Search over biaxial strain in its plane for WMoSe4 (single layer). Target band gap: 1.379 eV ± 0.020 eV. Method PBE, program GPAW. The grid of settings is fixed at 0, +1, +2 and +4 %, so every run has to use one of these.

The starting run, at 0 %, yields 1.460 eV. Starting at an end of the range gave a value that was too high. That leaves settings on one side only. The next run uses +2 % and gives 1.287 eV.

Straight-line estimate: +0.9 %. Next run at +1 %, the nearest available, returns 1.375 eV. Done: 1.375 eV at +1 %. Three runs in all.